Our candidates are 16 crystals of three elements. The goal is a maximum atomic spin moment of 2.33 μB, within 0.20 μB. Each calculation uses PBE+U in VASP and covers one crystal.

We already know the volume per atom of each candidate from earlier calculations:

| candidate | volume per atom (Å³) |
|---|---|
| GdMnSb3 (Pbcm) | 24.2 |
| EuGd2S4 (I-42d) | 22.3 |
| Eu2Ga12Ni (P4/nbm) | 19.8 |
| Eu2Ga10Pd (I4/mmm) | 20.5 |
| MgMn4O9 (P4/n) | 10.1 |
| Eu2Ag12As7 (P-6) | 20.6 |
| TiFe2O4 (I4_1/amd) | 11.5 |
| GdCrGe3 (P6_3/mmc) | 18.4 |
| V2AsO5 (I4_1/amd) | 12.8 |
| BaGdBr5 (C2/c) | 31.6 |
| BaMnF4 (Cmc2_1) | 16.6 |
| Tl4CoF7 (I-4m2) | 24.9 |
| V3ZnO6 (Cmmm) | 11.2 |
| GaNi2O4 (spinel) | 10.3 |
| KVF6 (P4_2/mcm) | 16.8 |
| Na4CrF7 (F-43m) | 17.3 |

Earlier results for crystals of three elements show that those with a larger volume per atom mostly have a larger maximum atomic spin moment. We use this to guide the choice.

We begin with EuGd2S4 and get 6.87 μB.

This is too high, so we go to a crystal with a smaller volume per atom. That is GaNi2O4, with 10.3 Å³. Its result is 1.64 μB.

A straight line through the last two results puts the target at a volume per atom of about 11.9 Å³. Of the crystals left, TiFe2O4 comes nearest, at 11.5 Å³. It gives 3.73 μB.

The result is too high. We move to a smaller volume per atom and take V3ZnO6 (11.2 Å³). It gives 2.28 μB.

That is close enough to 2.33 μB. This crystal is the one we wanted.